Search over pressure for the density of KLiTe (P4/nmm)

At which pressure does KLiTe (P4/nmm) have a density of 3.46 g/cm³? Tolerance 0.03 g/cm³. Runs use PET-OMat-S in UPET. The available settings are 0, 1, 2 and 4 GPa. Nothing in between can be run.

At 0 GPa the value is 3.16 g/cm³.

Value too low at this point. Pressure raises the density, so we try 2 GPa next. The run gives 3.44 g/cm³. This is within the tolerance of the target. The search ends.